Among 14 crystals that contain magnesium, we want one whose effective hole mass is 1.647 mₑ, within 0.070 mₑ. The effective hole mass is calculated for each candidate in turn, with r2SCAN+D3(BJ) in the unnamed plane-wave code. The band gap for each candidate is already known from earlier calculations:

```
candidate     structure  band gap (eV)
MgGa2Se4           R-3m          0.826
MgCu2SiS4         I-42m          2.215
MgSi2GeO7            C2          5.056
MgSnO2             Imma          2.018
MgGeAsP      I2_12_12_1          1.573
Mg2BiSb3O12        Cmm2          1.233
Mg2AlAgS4         I-42m          3.013
MgSnO2           P2_1/m          2.068
MgSn3O4            Pmm2          0.590
Mg2Bi3SbO12        Cmm2          0.406
MgP2O6             C2/m          5.946
MgTiZnSnO6           R3          3.312
MgH6C2           P2_1/c          4.108
Mg2TiSnO6            R3          3.755
```

Earlier work on crystals that contain magnesium gives a useful rule of thumb: larger band gap, mostly larger effective hole mass. That is what steers the next pick. First up is MgTiZnSnO6, with an effective hole mass of 1.510 mₑ. That is too low, so we move to a crystal with a larger band gap: Mg2TiSnO6, at 3.755 eV. It gives 1.687 mₑ. That matches the target of 1.647 mₑ, and the search ends with this crystal.